### Search over strain along [001] under uniaxial stress for a target band gap of MgGeO3 (C2/c)

Task: find the strain along [001] under uniaxial stress at which MgGeO3 (C2/c) has a band gap of 2.39 eV ± 0.01 eV, using LDA in SIESTA 5.4.2. The available settings are 0, +1.2, +2.4 and +3.6 %, and no others.

Starting point: +3.6 %, giving 2.35 eV. With the starting setting at one end of the range giving too low a value, all remaining candidates lie on one side. Running +2.4 % gives 2.41 eV. Result: no suitable setting. The target 2.39 eV falls between the results of the adjacent settings +2.4 % and +3.6 %, both outside the tolerance. Best is +2.4 %, with 2.41 eV, and a linear estimate gives about +2.8 %.